Which of 10 crystals that contain zirconium has a transverse speed of sound of 3.26 km/s, within 0.07 km/s? To answer this, the transverse speed of sound is calculated for one candidate at a time with PBEsol in the unnamed code.

Each candidate's mean atomic mass, known beforehand, is given in the following table.

```
candidate	mean atomic mass (u)
ZrNb2CN2 (Imm2)	52.84
ZrTiSi (P-62m)	55.73
ZrTaCN (P4/mmm)	74.55
ZrPdSi (P-62m)	75.24
Zr2HfAlN (Cmcm)	80.39
ZrTiPb2O6 (P4mm)	64.95
ZrC (rock salt)	51.62
ZrGeO4 (I4_1/amd)	37.98
Zr3TiCo4Sb4 (P-43m)	87.03
ZrCdN2 (P3m1)	57.91
```

Previous results show a trend within crystals that contain zirconium: a higher mean atomic mass mostly goes with a lower transverse speed of sound. The search uses this to choose.

Calculation begins with Zr2HfAlN, which gives 3.47 km/s.

This is too high, so a crystal with a higher mean atomic mass comes next: Zr3TiCo4Sb4, whose mean atomic mass is 87.03 u. It gives 3.22 km/s.

Since its value falls within the tolerance, this crystal is the one sought.